This memo tracks a search on B4AsP2N (Amm2). The pressure is varied until the lattice parameter a is 3.0821 Å within 0.0040 Å. All runs use PET-OMat-S in UPET 0.3.1. The run grid is fixed at 0, 4, 8 and 12 GPa. Points between these settings cannot be run.

At 0 GPa, the first calculation gives 3.1354 Å. The last result was too high. The next step follows because pressure usually shortens the lattice parameters. It is 4 GPa, which gives 3.1078 Å.

The last two points, joined by a straight line, hit the target near 7.7 GPa. Next run: 8 GPa. Result: 3.0828 Å. This is within the tolerance. The search ends after three runs.